# Pressure required for a given lattice parameter c of Hf4WSi5 (R-3m)

This section determines the pressure required for Hf4WSi5 (R-3m) to reach a lattice parameter c of 44.960 Å within 0.040 Å. All runs were performed in the unnamed plane-wave code at the PBEsol level. The runs are restricted to the settings 0, 3, 6 and 9 GPa.

At 0 GPa, the first calculation yielded 45.237 Å.

Because pressure usually shortens the lattice parameters, a result that is too high indicates on which side the next setting lies. 3 GPa was therefore run, giving 44.935 Å.

This lies within the tolerance, and the search was completed.